Tuning the transverse strain of Ba2BiSbO6 (Fm-3m) by strain along [111] under uniaxial stress

Looking for the strain along [111] under uniaxial stress that gives Ba2BiSbO6 (Fm-3m) a transverse strain of 0.64 % (within 0.07 %). Using PBE in VASP. The available settings are -2, -1, +1 and +2 %. Nothing in between can be run.

Run 1, at +1 %, gives −0.33 %.

The result is too low. From physics, a crystal that is stretched in one direction usually shrinks across it. So the search goes to −1 %. It gives 0.33 %.

By a straight line through the last two points, the target lies at about −1.9 %. The run at −2 %, the closest setting available, gives 0.66 %.

This meets the target of 0.64 %. Done after three runs.